The task here is to find, among 11 crystals that contain hafnium, a crystal whose density is 8.8 g/cm³ within 0.2 g/cm³. Each candidate is calculated in turn with PBEsol in VASP. The table below gives the mean atomic mass of each candidate, which is known beforehand.

<table>
<tr><th>candidate</th><th>mean atomic mass (u)</th></tr>
<tr><td>ZrHfTi4N6 (C2)</td><td>45</td></tr>
<tr><td>ZrHfSi2O8 (Amm2)</td><td>38</td></tr>
<tr><td>ZrHf3Se8 (Amm2)</td><td>105</td></tr>
<tr><td>ZrHf2TiN4 (Cmmm)</td><td>69</td></tr>
<tr><td>HfSi2N4 (Imma)</td><td>42</td></tr>
<tr><td>HfTi2GeO8 (P3)</td><td>40</td></tr>
<tr><td>MgHfCu2S4 (P-3m1)</td><td>57</td></tr>
<tr><td>ZrHf3CN (Amm2)</td><td>109</td></tr>
<tr><td>ZrHfW2O8 (P2/m)</td><td>64</td></tr>
<tr><td>ZrHf2SnO8 (I-42m)</td><td>58</td></tr>
<tr><td>Hf2TeN2 (P-3m1)</td><td>103</td></tr>
</table>

To guide the choice, we rely on earlier results for crystals that contain hafnium: in these, a higher mean atomic mass is mostly found together with a higher density.

1. The first candidate is HfTi2GeO8. Its density is 2.7 g/cm³.
2. This is too low, so the next candidate should have a higher mean atomic mass. We take Hf2TeN2, with a mean atomic mass of 103 u, and obtain 10.7 g/cm³.
3. Since the value is too high, we choose ZrHf2TiN4, which has a lower mean atomic mass of 69 u. The calculation yields 10.4 g/cm³.
4. Too high. Following the rule of thumb, we move to a lower mean atomic mass and calculate MgHfCu2S4 (57 u), which gives 4.7 g/cm³.
5. If the value changed linearly with the mean atomic mass, the target would lie at about 66 u. Of the candidates still open, ZrHfW2O8 (64 u) is the closest, and it gives 8.9 g/cm³.

This is close enough to the target of 8.8 g/cm³, so this is the crystal we set out to find.